Task: among 12 crystals that contain arsenic, find one with a band gap of 2.206 eV, within 0.070 eV. Each candidate is calculated in turn with mBJ in VASP. The structures come from an earlier relaxation with PBEsol.

The table below gives the known mean atomic mass of each candidate.

```
candidate,mean atomic mass (u)
In4SbAs2P (Pmm2),95
AlGa2InSb2As2 (Pm),84
Al5AsP4 (Cm),33
Al2GaSb2As (P3m1),74
AlGaIn4Sb2As4 (C2),92
Al3As2P (Cm),44
AlBAs2 (P3m1),47
Al2BAsP2 (I-4m2),34
Si3GeAs4SeO (P1),55
MgGeAs2 (Pna2_1),62
Al3In3As2P4 (Cm),58
Ga3As2P (P3m1),65
```

Earlier results for crystals that contain arsenic show that a higher mean atomic mass mostly goes with a smaller band gap. We use this to choose.

The first candidate is MgGeAs2. Its band gap comes out as 1.587 eV. This is too low, so we need a lower mean atomic mass. Al3As2P has 44 u. Its result is 2.159 eV. Al3As2P meets the target with 2.159 eV.